The target is a volume per atom of 22.50 Å³ ± 0.04 Å³ for RbZn4As3 (P4/mmm). The biaxial strain in the (001) plane is varied, and each setting is evaluated with r2SCAN in the unnamed plane-wave code. Of all conceivable settings, runs are possible only at -1.5, -0.75, 0, +0.75 and +1.5 %.

The first setting tested was 0 %, giving 22.42 Å³. Because stretching a crystal usually gives it more volume, a result that is too low indicates on which side the next setting lies. +0.75 % was therefore run, giving 22.64 Å³. Between 0 % and +0.75 %, two adjacent settings, the target of 22.50 Å³ is crossed, but neither result is close enough to it. The nearest value is 22.42 Å³, for 0 %. By linear interpolation, the target would be reached at about +0.27 %.